Which of 12 crystals of space group Fm-3m that contain fluorine has an electronic permittivity of 1.95, within 0.03? We calculate the electronic permittivity for one candidate at a time, with PBEsol in Quantum ESPRESSO.

The minimum direct gap of each candidate is known from earlier calculations:

\begin{tabular}{lr}
\hline
candidate & minimum direct gap (eV) \\
\hline
Rb2PdF6 & 2.24 \\
Cs2AgSbF6 & 3.04 \\
Tl2SiF6 & 4.80 \\
Cs2SnF6 & 5.72 \\
LiSbF6 & 4.78 \\
NaSbF6 & 4.97 \\
Rb2SiF6 & 7.25 \\
Cs2InAgF6 & 1.92 \\
Ag2SiF6 & 2.55 \\
Cs2RbInF6 & 5.64 \\
Rb2InAgF6 & 1.61 \\
Cs2GeF6 & 6.30 \\
\hline
\end{tabular}

Earlier results for crystals of space group Fm-3m that contain fluorine show that those with a larger minimum direct gap mostly have a lower electronic permittivity. This guides the choice.

We start with Cs2SnF6. Its electronic permittivity comes out as 2.13. This is too high, so next is a crystal with a larger minimum direct gap: Cs2GeF6, with 6.30 eV. It gives 2.11. Too high. We move to a larger minimum direct gap and take Rb2SiF6 (7.25 eV), which gives 1.95. This is the crystal that was looked for, and the search ends.